Tuning the band gap of GaN (zinc blende) by pressure

The aim was to find the pressure at which the band gap of GaN (zinc blende) came to 2.814 eV, within 0.010 eV. The runs used HSE06@PBE in GPAW. The atomic positions and cells came from an earlier relaxation with PBE. Only a fixed set of settings was available for the simulations: 0, 1.5, 3 and 4.5 GPa.

Starting at 0 GPa, the calculation returned 2.743 eV.

The first run had used the setting at one end of the range, and its value came out too low. That left only settings on one side, so the next run used 3 GPa, which gave 2.883 eV.

A linear estimate from the last two runs put the target near 1.5 GPa, so the run was made at 1.5 GPa, the closest setting available. It gave 2.814 eV.

The value was within the tolerance of the target, which ended the search after three runs.

For reference, the runs appear below in the sequence in which they were performed.

\begin{tabular}{lr}
\hline
pressure (GPa) & band gap (eV) \\
\hline
0 & 2.743 \\
3 & 2.883 \\
1.5 & 2.814 \\
\hline
\end{tabular}